The strain along [1-100] under uniaxial stress is varied until the phonon-limited hole mobility at 300 K of Al4C3 (R-3m) comes to 73.8 cm²/(V s), within 3.0 cm²/(V s). The runs use r2SCAN in VASP. Mobilities combine HSE06 bands (VASP) with GGA electron–phonon couplings (Quantum ESPRESSO). The search is limited to the settings -4.5, -3, -1.5 and 0 %, since runs are possible there and nowhere else.

Starting at 0 %, the calculation gives 23.6 cm²/(V s). The first result, from a setting at the edge of the range, falls short of the target. What is left lies on one side of that setting. The run with -1.5 % follows, and its result is 55.9 cm²/(V s). Drawing a straight line through the last two results puts the target near -2.3 %. The next run is at -3 %, the nearest setting available, and gives 72.3 cm²/(V s). This is within the tolerance, and the search ends after three runs.